Among 10 crystals that contain chromium, one with a net spin moment per atom of 0.12 μB (within 0.02 μB) is sought. Candidates are calculated one after the other with AM05 in SIESTA. Earlier calculations provide mean nearest-neighbour distance for all candidates, as summarised below.

| candidate | structure | mean nearest-neighbour distance (Å) |
|---|---|---|
| NbCrS2O10 | P4 | 1.59 |
| CrInCN | P4/mmm | 2.23 |
| Rb3CrBr6 | I4/mmm | 2.76 |
| Sr2CrFeSe6 | Fm-3m | 2.63 |
| MnCrP8 | C2 | 2.22 |
| Ta2NbV2CrC4 | Pm | 2.06 |
| CrC | rock salt | 2.01 |
| KCr2TlF6 | Fm-3m | 2.25 |
| Cs2CrF6 | Fm-3m | 2.13 |
| CrMoN2 | P4/mmm | 2.09 |

Earlier results for crystals that contain chromium indicate that those with a larger mean nearest-neighbour distance mostly have a larger net spin moment per atom, and the choice was guided by this.

For Ta2NbV2CrC4, taken as the first candidate, 0.00 μB is obtained.

This is too low, so a crystal with a larger mean nearest-neighbour distance is taken next: MnCrP8, with a mean nearest-neighbour distance of 2.22 Å. It gives 0.12 μB.

The search therefore stops here, since this is the crystal that was sought.